The question here is which shear strain between [001] and [110] sets the lattice thermal conductivity at 300 K of GaSb (zinc blende) to 27.4 W/(m K), within 0.1 W/(m K), and we answer it with PET-OMAD-S calculations in UPET. The available settings are 0, +1.2, +2.4 and +3.6 %, and no others.

Our first run uses 0 % and returns 28.2 W/(m K). A first result above the target at the outermost setting leaves only one direction open. The search therefore turns to +1.2 % and finds 27.4 W/(m K). The result meets the target within the tolerance, and the search stops after two runs.